At which pressure does the lattice parameter a of NbVS4 (Cmmm) come to 8.1589 Å, within 0.0080 Å? Calculations with PBEsol in Quantum ESPRESSO are used to answer this. The available settings were limited to 0, 2, 4 and 8 GPa.

Starting at 4 GPa, the calculation gives 8.1352 Å. With the value too low, the choice of the next setting follows from the fact that pressure usually shortens the lattice parameters. It is 0 GPa, with a result of 8.2157 Å. Drawing a straight line through the last two results puts the target at about 2.8 GPa. Of the available settings, 2 GPa is nearest, and it gives 8.1737 Å. Since the target of 8.1589 Å falls between the results for 2 GPa and 4 GPa, and no setting lies between these two, no run can meet the tolerance. Setting 2 GPa gives the closest value, 8.1737 Å. Interpolating linearly, the target would be reached at about 2.8 GPa.